The biaxial strain in the (001) plane at which the band gap of Al2GaAs2P (I-4m2) equals 2.372 eV, to within 0.020 eV, is found by calculations in GPAW 26.7.0 with PBE0@PBE. The geometries come from an earlier relaxation with PBE. The set of settings for which results can be obtained is limited to 0, +1, +2 and +3 %.

The search begins at 0 %, where the value is 2.679 eV.
The first run used a setting at one end of the range, and its value was too high. Only settings on one side remain, so the next run uses +1 %. It gives 2.532 eV.
A straight line through the last two runs reaches the target at about +2.1 %. The nearest available setting is +2 %, which gives 2.366 eV.
This meets the target 2.372 eV within the tolerance. The search ends, having taken three runs.